### A search of films with (0001) faces for a specified work function

We search among 14 films with (0001) faces for a crystal with a work function of 5.031 eV, within 0.090 eV. We calculate the work function for one candidate at a time with PBE in GPAW 26.7.0.

The following table collects the mean nearest-neighbour distance of each candidate as obtained in earlier calculations.

```
candidate,crystal structure,film,mean nearest-neighbour distance (Å)
TaWSi4(0001),–,"9 Å, W at the surface",2.55
Cu(0001),hcp,14.9 Å,2.57
ScCd3(0001),–,"7 Å, Cd at the surface",3.08
FeCo2(0001),CdI2 type,12.3 Å,2.50
Li5Sn2(0001),R-3m,6.6 Å,2.72
Nb3Te4(0001),P6_3/m,9.1 Å,2.74
Ti3Se4(0001),P6_3/m,8.9 Å,2.50
LuY(0001),–,"11 Å, Y at the surface",3.43
Al3Pt2(0001),P-3m1,5.2 Å,2.57
Ru(0001),hcp,12.9 Å,2.61
InAg2(0001),–,"8 Å, Ag at the surface",2.92
WSi2(0001),P6_222,6.6 Å,2.54
Na(0001),–,"8 Å, Na at the surface",3.61
Te(0001),P3_121,15.9 Å,2.85
```

The choice of candidates follows a trend seen in earlier results for films with (0001) faces. In these, a larger mean nearest-neighbour distance usually comes with a smaller work function. Na(0001) comes first, with a calculated work function of 2.660 eV. To bring the value up, we move to FeCo2(0001), which has a smaller mean nearest-neighbour distance (2.50 Å). Its result is 4.984 eV. This makes it the crystal sought, and the search stops here.